**Finding the pressure that gives Pt (fcc) a chosen volume per atom**

For Pt (fcc), the aim is a volume per atom of 14.48 Å³, within 0.03 Å³. The pressure is varied, and each setting is calculated with PET-OMAD-S in UPET. The accessible settings are limited to 0, 2.5, 5 and 10 GPa.

The search begins at 0 GPa, which yields 15.00 Å³.

Because pressure lowers the volume per atom, the search can respond to a value that is too high in a definite way. It continues with 2.5 GPa. That run gives 14.86 Å³.

A linear estimate from the last two results points to about 9.3 GPa. The closest setting that can be used is 10 GPa. It yields 14.49 Å³.

This meets the target of 14.48 Å³ within the tolerance. Three runs were needed in total.

Table 1 gathers the runs described in this section. Each row corresponds to one run, in the order performed.

```
pressure (GPa)  volume per atom (Å³)
0                              15.00
2.5                            14.86
10                             14.49
```